### Searching crystals of four elements for a wanted cohesive energy

The question here is which of 9 crystals of four elements reaches a cohesive energy of 3.78 eV/atom, give or take 0.05 eV/atom. We calculated the cohesive energy one candidate at a time, using RPA@HF in VASP. The structures we used were relaxed beforehand with a different method, r2SCAN. To guide the search, the table shows the known mean atomic mass of each candidate.

```
candidate   structure  mean atomic mass (u)
BaBiAsO6         P312                    57
BeAl2SiAs4      I-42m                    49
ZnCdTeSe         Pmm2                    96
Cd2SiGeN4         I-4                    48
ZnCdSeS          Pmm2                    72
ZnAlPSe           R3m                    51
InPSe2S2           C2                    61
Sr2SiGeO6       Fm-3m                    37
AuCSN             R3m                    64
```

Earlier results for crystals of four elements show that those with a higher mean atomic mass mostly have a lower cohesive energy. We used this to guide which candidate to try.

The first candidate is ZnCdTeSe, and its cohesive energy comes out as 2.26 eV/atom. This is too low, so next we tried a crystal with a lower mean atomic mass: AuCSN, whose mean atomic mass is 64 u. It gives 3.70 eV/atom. The linear estimate from the last two results is a mean atomic mass of about 62 u. We chose InPSe2S2, the nearest of those left at 61 u, and got 2.87 eV/atom. For InPSe2S2, the result moved away from the target, against the rule of thumb, so the mean atomic mass is not all that counts. We carried on with the search. With the result too low, we chose Cd2SiGeN4, whose mean atomic mass of 48 u was lower. Its calculation gave 3.74 eV/atom. That is close enough, so this is the one.